At which biaxial strain in the (001) plane does the density of LaAlO3 (cubic perovskite) equal 6.41 g/cm³, within 0.01 g/cm³? Calculations with MACE-MPA-0+D3(BJ) in MACE 0.3.16 settle it. The search is limited to 0, +0.75, +1.5 and +2.25 %. Runs cannot be made at any other setting.

First run: at +0.75 %, the value is 6.47 g/cm³.
The value so far is too high. It is known that stretching a crystal usually lowers its density. The next setting is therefore +1.5 %. It gives 6.41 g/cm³.
The result meets the target of 6.41 g/cm³ within the tolerance. The search stops after two runs.